Picking a crystal with a set density from crystals that contain zirconium

Which of 12 crystals that contain zirconium has a density of 6.98 g/cm³, within 0.06 g/cm³? The density is calculated for one candidate at a time, with PBE in VASP 6.6.1.

The table below lists the mean atomic mass of each candidate, which is already known.

```
candidate          mean atomic mass (u)
MgZr2N2 (P4/mmm)                   47.0
ZrAl5N6 (P4/mmm)                   25.8
ZrGa2Se2 (P6/mmm)                  77.7
Zr2Si2C (P-4m2)                    50.1
Zr2HfSi2 (P-3m1)                   83.4
Zr2PdS3 (P6/mmm)                   64.2
ZrPdTe3 (R-3)                     116.1
ZrBr3 (C2/m)                       82.7
Zr2NbC2 (P6/mmm)                   59.9
ZrIn2F6 (P4/mmm)                   48.3
ZrAl3B3N (I-4m2)                   27.3
Zr3Si2F (P-4m2)                    58.1
```

Among crystals that contain zirconium, a higher mean atomic mass mostly goes with a higher density, according to earlier results. The search uses this to choose the next candidate.

For Zr2Si2C, the first candidate, the calculated density is 5.46 g/cm³. This is too low, so a crystal with a higher mean atomic mass is tried next: Zr2HfSi2, whose mean atomic mass is 83.4 u. It gives 5.46 g/cm³. Since the value is too low, we turn to ZrPdTe3, with a higher mean atomic mass of 116.1 u. The result is 7.00 g/cm³. This is the crystal that was sought, and no further candidates need to be checked.